The question was at which number of layers the band gap of SnSeS (P3m1) reached 0.805 eV, within 0.010 eV. I answered it with calculations using PBE+D3(BJ) in GPAW 26.7.0. The calculations could only be run at 1, 2, 3 and 4 layers.

I started at 4 layers, which gave 0.671 eV.

The result from the first run, made at an end setting, was too low. Because no setting existed past that end, the search could only continue in one direction, and 2 layers gave 0.803 eV. That matched the target of 0.805 eV within the tolerance, so I stopped.